The question is which of 16 crystals of space group R32 has a density of 5.879 g/cm³, within 0.200 g/cm³. I calculated the density with PBE in VASP 6.6.1, one candidate at a time. The mean atomic mass is already known for every candidate:

```
candidate	mean atomic mass (u)
SnF5	35.62
Al2O3	20.39
Ti3S2	41.54
Si5Ge2	40.81
CdSeS3	57.51
Ge	72.63
SiC5	14.69
V2AlN3	28.48
As3O2	51.35
Ga3Bi2N3	83.64
Na3La2P3	54.96
CsPbCl3	89.29
ScInS3	51.19
Cd3O	88.31
LuSi2Ge3	74.84
SiO2	20.03
```

Looking at earlier results for crystals of space group R32, those with a higher mean atomic mass tend to have a higher density. I used that to pick candidates.

First up: CdSeS3, with a density of 4.134 g/cm³. Since the result is below the target, I picked a crystal with a higher mean atomic mass, Ga3Bi2N3 with 83.64 u, and got 7.455 g/cm³. From the last two results, a linear estimate gives a mean atomic mass of about 71.24 u. Of the remaining crystals, Ge is nearest with 72.63 u. Its result is 5.152 g/cm³. A straight line through the last two results puts the target at a mean atomic mass of about 76.11 u. Of the candidates left, LuSi2Ge3 is closest (74.84 u), and it gives 5.935 g/cm³. This crystal fits 5.879 g/cm³, which means the search is over after four runs.